**Finding the biaxial strain in the (001) plane that gives TiSiO4 (C2) a chosen volume per atom**

This record follows a search for the biaxial strain in the (001) plane that brings the volume per atom of TiSiO4 (C2) to 20.937 Å³, within 0.020 Å³. All runs used PBE in VASP 6.6.1. Results can be looked up for the settings 0, +0.5, +1 and +1.5 %, but not for any intermediate setting.

Starting at 0 %, we obtain 20.895 Å³.

We know that stretching a crystal usually gives it more volume. With the value too low, the next run uses +0.5 % and gives 20.992 Å³. For the settings available, 20.937 Å³ cannot be hit. It lies between the results of the neighbouring settings 0 % and +0.5 %, and neither is within the tolerance. The nearest result is 20.895 Å³, from 0 %. Drawing a straight line between the two gives about +0.22 % for the target.